A search by minimum direct gap among crystals that contain lanthanum

Among 11 crystals that contain lanthanum, we look for one that reaches a minimum direct gap of 1.5 eV, within 0.1 eV, calculating each candidate with PBEsol in SIESTA. The following table collects the formation energy of the candidates, as earlier calculations give it.

| candidate | structure | formation energy (eV/atom) |
|---|---|---|
| CsLaAsCl | R3m | −1.63 |
| LaLuO3 | R-3c | −3.60 |
| LaTaO4 | C2/c | −3.40 |
| Ca2LaTaO6 | C2/m | −3.33 |
| La2Br3F3 | P-6 | −3.23 |
| LaLuY2O6 | P3m1 | −3.64 |
| La2LuYO6 | P3m1 | −3.57 |
| LaAlO3 | P3m1 | −2.84 |
| SrLaTaZnO6 | F-43m | −2.97 |
| LaSb3O9 | C222_1 | −1.35 |
| Ba2LaTaO6 | R-3 | −3.31 |

Among crystals that contain lanthanum, a higher formation energy mostly goes with a smaller minimum direct gap, as earlier results show. The search uses this to choose its candidates.

Starting with La2Br3F3, we find a minimum direct gap of 3.5 eV. The result lies above the target. We therefore turn to CsLaAsCl, whose formation energy of −1.63 eV/atom is higher, and obtain 1.6 eV. That matches the target of 1.5 eV, and the search stops after two runs.